# Worked example: a target formation energy among crystals of space group R-3m that contain arsenic

Problem: 12 crystals of space group R-3m that contain arsenic are candidates for a formation energy of −0.2624 eV/atom, within 0.0400 eV/atom. We calculate them one by one with PET-MAD-S 1.6 in UPET. The candidates, with their known mean atomic mass:

| candidate | mean atomic mass (u) |
|---|---|
| K4AsF | 41.72 |
| Ca6As3P | 49.62 |
| Sn4As3 | 99.94 |
| MgSiAs2 | 50.56 |
| Ag4AsCl | 90.31 |
| K4HgAs2 | 72.40 |
| Ag4AsF | 87.57 |
| Mg6As3P | 40.16 |
| CaAs2C | 50.48 |
| LiSn2As2 | 78.84 |
| SrHg2As2 | 127.73 |
| AgSn2As2 | 99.03 |

For crystals of space group R-3m that contain arsenic, earlier results show that those with a higher mean atomic mass mostly have a higher formation energy, so the choice follows mean atomic mass.

The first candidate is K4AsF, with a formation energy of −1.1618 eV/atom.

This is too low, so a crystal with a higher mean atomic mass comes next: Sn4As3, with a mean atomic mass of 99.94 u. It gives −0.0496 eV/atom.

A straight line through the last two results puts the target at a mean atomic mass of about 88.80 u. Of the crystals left, Ag4AsF comes nearest (87.57 u), and it gives −0.2699 eV/atom.

Its value matches −0.2624 eV/atom within the tolerance, so this is the crystal looked for.